We ask at which strain along [111] under uniaxial stress the density of AlB3N4 (P-43m) reaches 3.31 g/cm³, within 0.01 g/cm³. PBE calculations in VASP answer this. Calculations are available only at 0, +1.5, +3 and +4.5 %.

Run one uses +1.5 % and gives 3.35 g/cm³. Because stretching a crystal usually lowers its density, a result that is too high points to +4.5 %. That setting gives 3.28 g/cm³. A linear estimate from the last two runs gives about +3.2 %. We run at +3 %, the closest setting, and obtain 3.31 g/cm³. This value is close enough to 3.31 g/cm³. The search is complete after three runs.

The following table gives every run in sequence.

| strain (%) | density (g/cm³) |
|---|---|
| 1.5 | 3.35 |
| 4.5 | 3.28 |
| 3 | 3.31 |